Target: minimum direct gap of K2NaCl3 (P-3m1) equal to 4.89 eV within 0.01 eV, varying biaxial strain in the (0001) plane. Method PBE, code Quantum ESPRESSO. The setting can only take the values -2.4, -1.2, 0, +1.2 and +2.4 %.

The initial calculation at 0 % gives 4.97 eV. Above the target, and one run cannot tell which way to move. At −2.4 %: 5.04 eV.

A straight line through the last two runs hits the target at about +2.7 %. The nearest available setting is +2.4 %, which gives 4.82 eV. A straight-line estimate through the last two runs gives about +0.9 %. Running the nearest setting, +1.2 %, yields 4.90 eV. This meets the target within the tolerance. Total: four runs.

Each run mentioned above is listed below, in the order it was performed.

```
strain (%)  minimum direct gap (eV)
0                              4.97
−2.4                           5.04
2.4                            4.82
1.2                            4.90
```